**Finding the biaxial strain in the plane normal to [001] that gives TiC (rock salt) a chosen volume per atom**

For TiC (rock salt), I searched for the biaxial strain in the plane normal to [001] that gives a volume per atom of 10.96 Å³ within 0.05 Å³, using calculations with PBE in the unnamed code. I could only run the calculations at -1.24, -0.84, 0 and +4.98 %.

I began with a run at 0 %, which gave 10.17 Å³.

Because stretching a crystal usually gives it more volume, and my value was too low, I tried +4.98 % next and obtained 10.97 Å³. Since this lies within the tolerance, I took it as the final result and stopped.